This search looks for the thickness of a film with (11-20) faces at which the mean nearest-neighbour distance of AlB2 (P6/mmm) hits 1.9170 Å to within 0.0003 Å, using PBE as implemented in CP2K. Calculations can be done at 6, 7.5, 9 and 10.5 Å, and at no other setting.

Our first setting is 6 Å. It gives 1.9066 Å. Because the first run already used an extreme setting and its value was too low, the search can only move in one direction. We tried 9 Å next, which gives 1.9170 Å. The result lies within the tolerance, and we stop the search at this point.